# Selection among point defects in crystals that contain silicon by substitution energy

We search 9 point defects in crystals that contain silicon for a substitution energy of 1.54 eV, allowing a tolerance of 0.08 eV. Each candidate is treated individually with VASP 6.6.1 at the r2SCAN level. Previously calculated values of the distance to the site's neighbours are available for all candidates and are reported in the table that follows.

```
candidate  crystal structure                      defect  mean distance to neighbours (Å)
Si7SnC8                F-43m  Al-doped, cell of 32 atoms                           2.0121
Ru4Si3Ge                  R3  Al-doped, cell of 32 atoms                           2.7216
Si3Sn                  P-4m2  As-doped, cell of 32 atoms                           2.4465
Si5SnC6                 P31m  Al-doped, cell of 36 atoms                           2.0115
Si3Ge4Sn                  Cm   C-doped, cell of 32 atoms                           2.0324
Si7Sn                   P3m1   P-doped, cell of 32 atoms                           2.3795
Si2Ge3C                 P3m1  Al-doped, cell of 24 atoms                           2.3686
Si3GeO8                 Cmmm   B-doped, cell of 24 atoms                           1.8920
TiVSi2                  Cmmm  Hf-doped, cell of 32 atoms                           2.7832
```

As earlier results for point defects in crystals that contain silicon show, candidates whose distance to the site's neighbours is larger usually have a substitution energy that is lower. The search is steered by this trend. We begin with As-doped Si3Sn, for which the substitution energy comes out as 0.20 eV. With the result too low, P-doped Si7Sn is selected for its smaller distance to the site's neighbours (2.3795 Å). Its calculated value is 0.27 eV. This result is too low, so a crystal with a smaller distance to the site's neighbours is chosen next: C-doped Si3Ge4Sn, with a distance to the site's neighbours of 2.0324 Å. It gives 1.97 eV. With the result too high, Al-doped Si2Ge3C is selected for its larger distance to the site's neighbours (2.3686 Å). Its calculated value is 0.35 eV. We report a negative outcome for this search. The available results, together with the rule used to guide it, place the distance to the site's neighbours of the wanted crystal between 2.0324 Å and 2.3686 Å. No candidate that remains untested falls in this window. Among the crystals evaluated, C-doped Si3Ge4Sn came closest, with 1.97 eV.